**Searching among films with (100) faces that contain oxygen for a chosen ionisation energy**

Task: among 10 films with (100) faces that contain oxygen, locate one whose ionisation energy lies within 0.1 eV of 5.3 eV. Each candidate gets its own PBE calculation in VASP 6.6.1. For each candidate, the mean nearest-neighbour distance is already known from earlier calculations. The table collects these values.

<table>
<tr><th>candidate</th><th>crystal structure</th><th>film</th><th>mean nearest-neighbour distance (Å)</th></tr>
<tr><td>LaLuO3(100)</td><td>P2_1/m</td><td>11.9 Å</td><td>2.2408</td></tr>
<tr><td>MgTiO3(100)</td><td>C2/m</td><td>12.7 Å</td><td>1.8722</td></tr>
<tr><td>SrHfO3(100)</td><td>I4/mcm</td><td>11.6 Å</td><td>2.1285</td></tr>
<tr><td>TaNbO5(100)</td><td>Pmn2_1</td><td>9.6 Å</td><td>1.8802</td></tr>
<tr><td>Ga2O3(100)</td><td>C2/m</td><td>6.1 Å</td><td>1.8876</td></tr>
<tr><td>MgSiO3(100)</td><td>C2/m</td><td>6.3 Å</td><td>1.7253</td></tr>
<tr><td>NbVO5(100)</td><td>Pmn2_1</td><td>9.3 Å</td><td>1.7487</td></tr>
<tr><td>ZrHfO4(100)</td><td>I-4m2</td><td>8.0 Å</td><td>2.0018</td></tr>
<tr><td>Nb2O5(100)</td><td>C2/m</td><td>13.0 Å</td><td>1.8656</td></tr>
<tr><td>KLaTi2O6(100)</td><td>I-42m</td><td>5.5 Å</td><td>1.9883</td></tr>
</table>

For films with (100) faces that contain oxygen, earlier results link a larger mean nearest-neighbour distance to a lower ionisation energy in most cases. That guides which candidate comes next.

1. The calculation for MgSiO3(100), our first pick, gives 7.7 eV.
2. Above target, so a larger mean nearest-neighbour distance is next: SrHfO3(100) (2.1285 Å) gives 5.9 eV.
3. We need a lower value and turn to LaLuO3(100), with a larger mean nearest-neighbour distance of 2.2408 Å. It returns 5.2 eV.

This crystal is the one the search looks for, so it stops here.